## Uniaxial stress of WMoC (Pca2_1) as a function of strain along [001] under uniaxial stress

This search finds the strain along [001] under uniaxial stress that brings the uniaxial stress of WMoC (Pca2_1) to -3.5 GPa, with a tolerance of 0.7 GPa. All runs were done with PBEsol in VASP. Keep in mind that the calculations are available at -1.6, -0.8, +0.8 and +1.6 % and at no other settings.

At +1.6 %, the result is 6.4 GPa. At this point the result is too high. It is known that more stretching needs more tensile stress. Following that, the next run uses +0.8 %, and the value there is 3.2 GPa. A straight line through the last two runs reaches the target at about -0.88 %. The nearest available setting is -0.8 %, which gives -3.3 GPa. This is acceptably close to the target of -3.5 GPa, so the search is complete.